Among 9 crystals that contain strontium, a crystal with a volume per atom of 12.697 Å³, within 0.300 Å³, was sought. Candidates were calculated one after another using LDA in GPAW.

The candidates and their known mean atomic mass were as follows.

```
candidate,structure,mean atomic mass (u)
SrTaO3,cubic perovskite,63
SrHfGa10Fe2,Pmmm,77
SrGa2Cd2,I4/mmm,90
Sr2NbAlO6,P4/mmm,39
SrZrN2,R-3m,52
Sr2ScTaO6,P4/mmm,50
BaSrCu2Ge6,Amm2,79
SrLiP,P6_3/mmc,42
SrPbO3,cubic perovskite,69
```

Candidates were picked using a trend seen in earlier results for crystals that contain strontium, where those with a higher mean atomic mass mostly showed a larger volume per atom.

Starting with SrPbO3, the result was 14.559 Å³. Since the last result exceeded the target, SrTaO3 was tried next, as its mean atomic mass of 63 u was lower. It gave 12.611 Å³. This crystal was accepted as the one sought, which ended the search.